Step by step: matching a target volume per atom among crystals that contain iron

Which of these 14 crystals that contain iron has a volume per atom of 9.72 Å³, to within 0.40 Å³? To find out, we calculate the volume per atom for one candidate at a time, using MACE-MPA-0 in MACE.

The following table gives the mean atomic mass of each candidate. These values are known before the search begins.

| candidate | structure | mean atomic mass (u) |
|---|---|---|
| FeNi3PdPt3 | P-4m2 | 115 |
| FePd | WC type | 81 |
| MnFeCo6Ni6Pt2 | I-42m | 75 |
| LiFeO2 | P6_3mc | 24 |
| Fe4Ni3Pt | Cmmm | 74 |
| CdFe4P4S | I4/mmm | 49 |
| TiFeH2 | Cmmm | 26 |
| MnFeNiCu | Pmmm | 58 |
| FeTeSe | Pmn2_1 | 87 |
| MnFe3B4 | Pm | 33 |
| MnFeCo5Pt | Pmmm | 75 |
| Fe3CoNiPd | Amm2 | 65 |
| NbZn2Fe | P4/mmm | 70 |
| MnFeCo2Ni2Pt2 | P4/mmm | 92 |

Earlier results for crystals that contain iron show that those with a higher mean atomic mass mostly have a larger volume per atom as well. We can use this to guide our choice among the candidates.

We start with CdFe4P4S, whose volume per atom comes out as 17.95 Å³.

Since the value exceeds the target, the next candidate should have a lower mean atomic mass. The calculation for LiFeO2, whose mean atomic mass is 24 u, gives 9.86 Å³.

This matches the target of 9.72 Å³, so this crystal is the one we were looking for. The search took two runs.